# Search among crystals of space group Amm2 for a set band gap

Target: a band gap of 2.3 eV, within 0.1 eV, for one of 11 crystals of space group Amm2. Calculations are done one at a time with r2SCAN in VASP. Known formation energy values for the candidates, from earlier calculations:

```
candidate     formation energy (eV/atom)
VMoSi3Ge                           -0.32
Al2InBSb2As2                       -0.05
Nb6B3C                             -0.62
HfCd2Cu4SnS8                       -0.72
Sc3Al2BN6                          -1.31
Cs2Y2Hg2SeS5                       -1.51
Zr2HfSiO8                          -3.37
MgZrTiO5                           -3.42
Cd2Pb2TeSeS2                       -0.54
Al4As3N                            -0.59
Ta3Nb3Ga4                          -0.39
```

Among crystals of space group Amm2, a higher formation energy mostly goes with a smaller band gap, according to earlier results. The choice follows this.

For Zr2HfSiO8, taken first, the band gap is 4.1 eV. The result is above target. Next comes Cs2Y2Hg2SeS5, whose formation energy is higher at -1.51 eV/atom, and it gives 2.3 eV. Match found. The search ends with this crystal.